## A crystal with a set electronic permittivity among crystals that contain fluorine

Goal: find among 9 crystals that contain fluorine one with an electronic permittivity of 2.8 within 0.1. Candidates are calculated one after another using PBEsol in Quantum ESPRESSO 7.5.

The band gap of each candidate is known from earlier calculations. The table below lists them.

```
candidate	structure	band gap (eV)
Na2CaOF2	P4/mmm	2.21
Mg3CdF8	Cmmm	4.79
RbKMg2F6	Fm-3m	7.12
NbTlF8	Amm2	1.69
PbF2	fluorite	4.31
CsLi3F4	Pm-3m	3.32
BaCuSeF	P4/nmm	1.31
CsNa3F4	Pm-3m	3.60
CsK3F4	Pm-3m	5.06
```

Guide for this search: among crystals that contain fluorine, those with a larger band gap mostly have a lower electronic permittivity. This comes from earlier results.

1. Candidate 1 is CsLi3F4. The calculated electronic permittivity is 2.2.
2. That is too low. Next comes a crystal with a smaller band gap: NbTlF8, at 1.69 eV. It gives 3.1.
3. By a straight line through the last two points, the target lies at a band gap of about 2.23 eV. The next pick is Na2CaOF2 (2.21 eV), which gives 2.3.

No crystal found. Expected band gap: between 1.69 eV and 2.21 eV, going by the results and the rule used to guide the search. No candidate left to try lies in that interval. Best result was NbTlF8, with 3.1.